We have 9 crystals of three elements and want one whose effective hole mass is 1.924 mₑ, give or take 0.040 mₑ. The effective hole mass is calculated with GPAW 26.7.0 at the LDA level, one crystal at a time. Earlier calculations provide the following values of the minimum direct gap for the candidates.

```
candidate  structure  minimum direct gap (eV)
Mg3TeS2         P3m1                    1.241
Al2AsP           R3m                    2.118
MoPbO4        I4_1/a                    2.577
Zr3Si5C8         P-4                    0.295
ZnGa2Te4         I-4                    1.117
BaCa2Sb2       P-3m1                    1.351
GaBS2          P-6m2                    2.237
ScCuS2          P3m1                    1.443
ZrHfO4          Cmmm                    3.728
```

In earlier results for crystals of three elements, the minimum direct gap and the effective hole mass mostly rise together, with a larger minimum direct gap going with a larger effective hole mass. This tells us which candidate to pick.

The search starts with ZnGa2Te4, for which we obtain 0.184 mₑ.

Since the value is too low, we look for a larger minimum direct gap. ZrHfO4 has 3.728 eV, and its result is 1.915 mₑ.

That is close enough to the target of 1.924 mₑ, so the search ends with this crystal.